Among 10 films that contain bismuth, one with an electron affinity of 3.35 eV, within 0.04 eV, is sought. Each candidate gets a separate PBEsol calculation in GPAW. Before these calculations, all structures had been relaxed with PBE.

Earlier calculations provide these band gaps for the candidates:

```
candidate          crystal structure                     film  band gap (eV)
GaInBiAs(11-20)                  R3m                    8.9 Å            0.6
Ga2BiP(11-20)                    R3m                    8.4 Å            0.7
In2BiSb(110)                       –   9 Å, Bi at the surface            0.5
Bi2SeO2(101)                  I4/mmm                    7.5 Å            1.6
Ge2BiSbTe5(010)                   Cm                    6.2 Å            0.8
NaBiSe2(001)                   Fd-3m                   15.1 Å            1.3
AlGaBiSb(11-20)                  R3m                    9.0 Å            0.6
Bi2Sb2Te3Se3(010)                 Cm                    6.3 Å            0.3
AlBiO3(11-20)                    R3c                    8.1 Å            2.8
Ga5Bi2Sb3(110)                     –  11 Å, Bi at the surface            0.3
```

Among films that contain bismuth, earlier results link a larger band gap to a smaller electron affinity in most cases. The search uses this.

First calculated is In2BiSb(110): 3.75 eV. The value exceeds the target, which points to a larger band gap. NaBiSe2(001), with 1.3 eV, gives 3.61 eV. A linear estimate gives a band gap of about 2.8 eV for the target. Among those left, AlBiO3(11-20) with 2.8 eV is closest, and its value is 2.47 eV. By a linear estimate from the last two results, the target lies near a band gap of 1.6 eV. The closest candidate left is Bi2SeO2(101) (1.6 eV), which yields 3.02 eV. The search ends without a match. The results so far and the rule that guided the search indicate that the wanted crystal should have a band gap between 1.3 eV and 1.6 eV, but no untried candidate falls in that range. The closest result was that of NaBiSe2(001), at 3.61 eV.